The aim is to establish the pressure for which the lattice parameter b of W2Mo5 (C2/m) lies within 0.0020 Å of 4.4586 Å. To this end, runs at several settings were made with EAM in LAMMPS. Calculations can be performed only at the following settings: 0, 2.5, 5 and 7.5 GPa.

At 0 GPa, the starting point, the result is 4.4705 Å. The value obtained so far is too high. Since pressure usually shortens the lattice parameters, the next run is made at 2.5 GPa, which gives 4.4582 Å.

With 4.4582 Å at 2.5 GPa, the target is met after two runs. If one interpolates between the runs, the setting for exactly 4.4586 Å is about 2.42 GPa.